Among 8 crystals of space group R3c, one with a band gap of 3.073 eV within 0.100 eV is sought. Candidates are calculated one after another using HSE06 in VASP 6.6.1. The calculations start from structures that had already been relaxed with PBE.

The mean atomic mass of each candidate is already known and is listed below.

```
candidate  mean atomic mass (u)
GaInO3                       47
KAgBr3                       77
TiMnO3                       30
CrRuO3                       40
ScAlO3                       24
Ag3SbS3                      77
ScGaO3                       33
ScInO3                       42
```

Among crystals of space group R3c, a higher mean atomic mass has in earlier results mostly gone together with a smaller band gap, and the selection follows this relation.

1. The first candidate is KAgBr3, with a band gap of 0.000 eV.
2. The value lies below the target. The search therefore moves to GaInO3, with a lower mean atomic mass of 47 u, and obtains 3.102 eV.

With its result inside the tolerance, this crystal is the one sought, and no further candidates are examined.